## Matching a wanted minimum direct gap within a set of crystals of space group Cmcm

Among 11 crystals of space group Cmcm, we look for one whose minimum direct gap is 0.98 eV, to within 0.20 eV. Each candidate is calculated separately with PBE, using GPAW. The crystal structures were not relaxed with the same method. That step had already been done with PBEsol. For every candidate the mean atomic mass is known in advance, as listed below.

| candidate | mean atomic mass (u) |
|---|---|
| MgTi2O5 | 25.0 |
| NaClO4 | 20.4 |
| MgZr2O5 | 35.8 |
| Li4SiO4 | 13.3 |
| Al2O3 | 20.4 |
| Li4PbO4 | 33.2 |
| MgHf2O5 | 57.7 |
| Ag2S | 82.6 |
| TlCl | 119.9 |
| KY2CuS4 | 51.1 |
| AgAuS | 112.3 |

The choice is guided by what earlier results show for crystals of space group Cmcm. Within this group, a higher mean atomic mass mostly comes with a smaller minimum direct gap. The calculation for MgZr2O5 comes first and gives 4.48 eV. Since the value is too high, the next candidate should have a higher mean atomic mass. We take AgAuS, with 112.3 u, which gives 0.41 eV. We are below the target, and a crystal with a lower mean atomic mass comes next: Ag2S, at 82.6 u. Its result is 1.04 eV. With this, the target of 0.98 eV is met, and the search among the crystals ends.